**Determination of the pressure that yields a prescribed volume per atom in NbRu (P4/mmm)**

The aim is a volume per atom of 15.434 Å³ for NbRu (P4/mmm), with a tolerance of 0.070 Å³. The required pressure is located by a series of PBE calculations in VASP. The settings considered here are restricted to 0, 3, 6 and 12 GPa.

An initial run is made at 12 GPa and results in 15.230 Å³. It is known that pressure lowers the volume per atom. With the current value too low, the calculation was therefore repeated at 6 GPa, which yielded 15.568 Å³. The target of 15.434 Å³ lies between the results for the neighbouring settings 6 GPa and 12 GPa, but neither result falls within the tolerance. The closest is 6 GPa, with 15.568 Å³. Linear interpolation between the two results places the target at about 8.4 GPa.